Here we want to know what share of Ga replaced by Al brings the lattice parameter c of LaGaO3 (R-3c) to 13.0434 Å, within a tolerance of 0.0100 Å. Each step is a calculation with PBEsol using VASP 6.6.1. Before you choose, check which settings are available. The calculations exist only for 0, 25, 50, 75 and 100 %.

To begin, a run at 75 % yields 13.1117 Å. Since the result is too high and a single run cannot show the direction, we try 100 % next, which gives 13.0453 Å. We are now within the tolerance, which ends the search after two runs.